Calculations with PBE, performed in GPAW, are used to determine the biaxial strain in the (001) plane at which CdHgTeS (Pmm2) attains a strain normal to the plane of -1.481 %, within 0.100 %. Calculations can be carried out only at the following settings: -1, -0.5, +0.5 and +1 %.

The initial run is made at -0.5 % and gives 0.716 %. At this stage the result was too high. It is known that a crystal that is stretched in a plane usually gets thinner across it. Accordingly, the search moved to +0.5 %, where the calculated value was -0.719 %. Drawing a straight line through the two latest results gives about +1.03 % for the target. The run is made at +1 %, the nearest available setting, and yields -1.446 %. As this is within the tolerance of the target value, no further runs were made. The search required three runs.